**Selecting among crystals that contain zinc by band gap**

This section follows a search through 8 crystals that contain zinc for a band gap of 3.781 eV, with a tolerance of 0.090 eV, where each candidate was calculated in turn with HSE06@PBE in GPAW 26.7.0. The calculations start from structures that had already been relaxed with r2SCAN.

The following table gives the known mean atomic mass of each candidate.

```json
[
  {"candidate": "MgZnO2 (P4mm)", "mean atomic mass (u)": 30.42},
  {"candidate": "CaZnO2 (R3m)", "mean atomic mass (u)": 34.36},
  {"candidate": "ZnCd2HgS4 (P3m1)", "mean atomic mass (u)": 77.38},
  {"candidate": "Zn2CdHg2PbS6 (P1)", "mean atomic mass (u)": 86.99},
  {"candidate": "MgZnGeO4 (C2/m)", "mean atomic mass (u)": 32.33},
  {"candidate": "Sr2ZnP2 (I4/mmm)", "mean atomic mass (u)": 60.51},
  {"candidate": "Zn6Se5S (Cm)", "mean atomic mass (u)": 68.27},
  {"candidate": "Zn4HgTe5 (I-4)", "mean atomic mass (u)": 110.01}
]
```

Since earlier results for crystals that contain zinc mostly pair a higher mean atomic mass with a smaller band gap, candidates were chosen with this in mind. The first calculation, for ZnCd2HgS4, gives a band gap of 1.579 eV. Being too low, the result leads to MgZnO2, a candidate with a lower mean atomic mass of 30.42 u. Its calculation gives 3.799 eV. This is the crystal the search was looking for, so no further candidates were examined.